Crystals of space group R3m screened for a given minimum direct gap

We searched 11 crystals of space group R3m for one with a minimum direct gap of 2.2 eV, within 0.1 eV, calculating the minimum direct gap of each candidate in turn with LDA in CP2K. The formation energy of each candidate was already known from earlier calculations and is listed below.

```
candidate    formation energy (eV/atom)
Al2Ga5As5P2                     -0.3986
GaBAsP                           0.0065
GaInN2                          -0.4246
MgCd3HgS5                       -0.7419
Cd4HgTe5                        -0.3255
MgZn3HgS5                       -0.8787
MgGaInO4                        -2.2226
ScBi2SbSe6                      -0.6358
Bi2Te2Se                        -0.2287
MoSeS                           -0.8921
MoS2                            -1.1095
```

Among crystals of space group R3m, earlier results indicated that the minimum direct gap was mostly smaller where the formation energy was higher. The search was guided by this. Al2Ga5As5P2 was taken first, and its minimum direct gap came out at 0.9 eV. The value fell short of the target, so the search turned to a crystal with a lower formation energy, MoS2 at -1.1095 eV/atom. The result was 1.8 eV. The result was below the target, and we moved to a lower formation energy with MgGaInO4 (-2.2226 eV/atom), which gave 2.2 eV. With this result close enough to 2.2 eV, the search among the crystals was complete.